**Finding the biaxial strain in the (0001) plane that gives SnPb4Se3S2 (R-3m) the wanted minimum direct gap**

At which biaxial strain in the (0001) plane does the minimum direct gap of SnPb4Se3S2 (R-3m) come to 0.428 eV, within 0.004 eV? We answer this with calculations using r2SCAN in VASP 6.6.1. The settings available for the runs were -1, 0, +1 and +2 %, and no others.

Starting with +2 %, we get 0.467 eV. Our first run used the outermost setting there is, and the value it gave is too high. That leaves just one side to explore, so we move on to 0 %, which yields 0.431 eV. With this result inside the tolerance, we can stop the search.